## Volume per atom of NbFeO4 (P2/c) and the biaxial strain in the (001) plane required for a given value

The task is to find the biaxial strain in the (001) plane at which NbFeO4 (P2/c) has a volume per atom of 11.563 Å³, to within 0.030 Å³. The answer is sought through MACE-MPA-0 calculations in MACE. Runs can be performed only at -2, -1, 0, +1 and +2 %.

Starting at -2 %, one obtains 11.154 Å³. The search has so far produced a value that is too low. Because stretching a crystal usually gives it more volume, it proceeds to 0 %, where the result is 11.416 Å³. A linear estimate from the last two results places the target near +1.1 %. The closest setting that can be used is +1 %, which yields 11.544 Å³. That result lies within the tolerance, and the search is complete.